We seek, among 11 crystals of space group R3m, one with a minimum direct gap of 1.632 eV (tolerance 0.060 eV). Candidates are calculated one by one with r2SCAN in VASP. The geometries used here come from relaxations with PBEsol. For every candidate the mean atomic mass is known in advance:

| candidate | mean atomic mass (u) |
|---|---|
| Sc2Zn3O6 | 35 |
| Ge4SnTe4S | 95 |
| MgHgS2 | 72 |
| HgZnTe2 | 130 |
| GeSnTeS | 88 |
| Mg5TeS4 | 38 |
| InBPN | 43 |
| ScSbSe3 | 81 |
| ZnCdSe2 | 84 |
| Zn2Al2CdO6 | 36 |
| YScAl2N4 | 30 |

For crystals of space group R3m, earlier results show the minimum direct gap is mostly smaller where the mean atomic mass is higher. That points the way.

1. Starting with InBPN, the calculated minimum direct gap is 0.305 eV.
2. Too low, so YScAl2N4 is tried next, with its lower mean atomic mass of 30 u. Result: 1.664 eV.

This crystal therefore meets the requirement, which ends the search.